## Exercise: the biaxial strain in the (100) plane that gives SnSiO4 (Cmmm) a chosen minimum direct gap

Exercise: at which biaxial strain in the (100) plane does the minimum direct gap of SnSiO4 (Cmmm) reach 2.865 eV, within 0.030 eV? Calculations with PBE+D3 in Quantum ESPRESSO 7.5 answer this. The geometries come from an earlier relaxation with another method, PBEsol. The available settings are limited to -4.5, -3, -1.5 and 0 %.

At 0 %, the first run gives 2.167 eV. Since the first run sat at the end of the range and came out too low, the search can move in one direction only. Step: -1.5 %, giving 2.401 eV. By a straight line through the last two runs, the target lies at about -4.5 %. Running -4.5 %, the closest available, yields 2.856 eV. This lies within the tolerance, so the search ends after three runs.